**Searching films with (101) faces for a chosen band gap**

We have 13 films with (101) faces. We want one with a band gap of 3.75 eV, give or take 0.20 eV. Each candidate is calculated separately with r2SCAN in the unnamed code.

The next table shows one known value per candidate. It is the mean nearest-neighbour distance, taken from earlier calculations.

```
candidate,crystal structure,film,mean nearest-neighbour distance (Å)
Th2Cu(101),I4/mcm,11.1 Å,2.9097
Ti5Al2Sb8(101),–,"11 Å, Al at the surface",2.7689
ScVO4(101),I4_1/a,4.4 Å,1.7543
Sr3Al2O6(101),I4/mmm,7.4 Å,2.0152
Zr2Nb6Ru(101),–,"9 Å, Zr at the surface",2.7241
TiO2(101),I4_1/amd,14.0 Å,1.8727
SiO2(101),P4_12_12,12.3 Å,1.6139
LiCuS(101),P4_2/mmc,9.5 Å,2.3364
CrAl(101),P4/nmm,10.6 Å,2.4220
In2Ag(101),I4/mcm,13.4 Å,2.8752
V8Au(101),I4/mmm,5.8 Å,2.4185
BeO(101),P4_2/mnm,9.3 Å,1.5613
BiVO4(101),I4_1/a,14.0 Å,1.7978
```

Here is a useful pattern from earlier results. Among films with (101) faces, the band gap is mostly smaller when the mean nearest-neighbour distance is larger. This guides the search.

We start with LiCuS(101). The calculation gives 1.17 eV. The result is below what we want. We turn to BiVO4(101), which has a smaller mean nearest-neighbour distance of 1.7978 Å. Its calculation gives 2.69 eV. The value lies below the target. The next candidate should have a smaller mean nearest-neighbour distance. BeO(101) has 1.5613 Å, and it gives 6.23 eV. By a straight line through the last two points, the target lies near 1.7270 Å in mean nearest-neighbour distance. ScVO4(101) (1.7543 Å) is nearest and gives 3.62 eV. This is the crystal we were looking for. The search stops here.